Here the task is to tune the biaxial strain in the (0001) plane until the band gap of MoSeS (R3m) is 0.66 eV, within 0.01 eV. The runs are done with PBE+D3(BJ) in VASP 6.6.1. You can only run the calculation at the following settings: -2, -1, 0, +1 and +2 %.

Our first run is at 0 %. The result is 0.69 eV. The result is too high, but a single run cannot tell us which way to move. A second run at −2 % gives 0.75 eV. Fitting a straight line through the last two runs gives about +1.0 % for the target. The next run is therefore at +1 %, the nearest available setting, and gives 0.66 eV. This lies within the tolerance of the target, so no further runs are needed.